For Zn3CdSeS3 (Pm), the biaxial strain in the (001) plane is sought at which its band gap comes to 2.61 eV, within 0.01 eV, by means of HSE06@PBE calculations performed with GPAW. The crystal structures used in these calculations had previously been relaxed with PBEsol. Calculations are available only at 0, +0.5, +1 and +1.5 %, so the answer can be given only in terms of these settings.

A first calculation at 0 % gives a value of 2.71 eV.

With the first run at one end of the range producing a value that was too high, only settings lying on one side were left to examine. Of these, +0.5 % came next, and the result was 2.69 eV.

The last step went in the right direction but not far enough, so the next run is made further on, at +1.5 %, giving 2.62 eV.

This lies within the tolerance of the target, and the search therefore ends here.